The question was which biaxial strain in the (001) plane brings the density of AlAuPt10P2 (Pmmm) to 16.84 g/cm³, give or take 0.01 g/cm³. I answered it with MACE-MPA-0 runs in MACE. Keep in mind that the settings are limited to 0, +0.75, +1.5 and +2.25 %.

I started at 0 %. That gave 17.08 g/cm³. The value is too high. From physics, stretching a crystal usually lowers its density. So the next run uses +1.5 %. The result is 16.92 g/cm³.

A straight line through the last two runs reaches the target at about +2.25 %. The nearest available setting is +2.25 %. It gave 16.84 g/cm³. This lies within the tolerance of the target. The search took three runs.